Out of 9 crystals that contain aluminium, one with a Fermi velocity of 3.210 ×10⁵ m/s is wanted, within 0.080 ×10⁵ m/s. The Fermi velocity of each candidate is calculated separately, with rev-vdW-DF2 in VASP. All calculations used structures that had been relaxed beforehand with PBEsol.

The known mean atomic mass of all candidates is listed below.

| candidate | mean atomic mass (u) |
|---|---|
| Al2CoCu (P4/mmm) | 44.11 |
| AlCoCuRu (P4mm) | 62.63 |
| AlNiCuMo (P4mm) | 61.29 |
| AlNiCuRu (P4mm) | 62.57 |
| AlNiCuIr (P4mm) | 85.36 |
| AlCo (R-3m) | 42.96 |
| TaAl3 (I4/mmm) | 65.47 |
| Al2Cu (antifluorite) | 39.17 |
| AlCoNiCu (P4mm) | 52.04 |

For crystals that contain aluminium, earlier results indicate that the Fermi velocity is mostly lower where the mean atomic mass is higher. The choice of candidates follows this trend.

The first candidate is Al2Cu, and its Fermi velocity comes out at 11.498 ×10⁵ m/s.

Since the value is too high, the next choice is AlNiCuIr, with a higher mean atomic mass of 85.36 u. The result is 3.168 ×10⁵ m/s.

With this result, the search for a crystal near 3.210 ×10⁵ m/s is complete.